At which shear strain between [100] and [010] does the minimum direct gap of MgZrTiO5 (Amm2) reach 4.852 eV, within 0.004 eV? Calculations with HSE06 in VASP 6.6.1 are used to find out. Relaxation of the structures was done separately, with r2SCAN, before the present calculations. Calculations are available only at 0, +1.5, +3 and +4.5 %.

Starting at 0 %, the calculation returns 4.873 eV. A value too high at the extreme setting leaves settings on one side only. Of these, +1.5 % comes next. Its result is 4.871 eV.

The value moved toward the target without reaching it, so the search continues to +3 %. There the result is 4.851 eV. The target was 4.852 eV. This result is within the tolerance, so no further run is needed. Exactly 4.852 eV would correspond, by interpolation, to about +2.92 %.